Setting the density of Al3Ir (R-3m) by strain along [1-100] under uniaxial stress

We looked for the strain along [1-100] under uniaxial stress that brings the density of Al3Ir (R-3m) to 7.513 g/cm³ (tolerance 0.005 g/cm³), calculating with PBEsol in VASP. We can carry out calculations at -2.4, -1.6, -0.8 and 0 %, and at no other settings.

We started at -0.8 %, which gives 7.546 g/cm³.

So far the result is too high, and stretching a crystal usually lowers its density. That points to 0 %, which gives 7.511 g/cm³. That meets the tolerance, and the search finishes after two runs.